## Tuning the strain normal to the plane of Rb2InAgBr6 (Fm-3m) by biaxial strain in the (001) plane

For Rb2InAgBr6 (Fm-3m), the biaxial strain in the (001) plane is sought at which the strain normal to the plane equals 0.9 % within 0.2 %. All runs use PBEsol in VASP. Of all possible settings, only -2.4, -1.2, +1.2 and +2.4 % are covered by calculations.

A first calculation at +1.2 % returns −0.9 %. So far the result is too low, and a crystal that is stretched in a plane usually gets thinner across it. The search therefore moves to −1.2 %, which gives 1.0 %. With that, the result lies within the tolerance, and the search stops after two runs.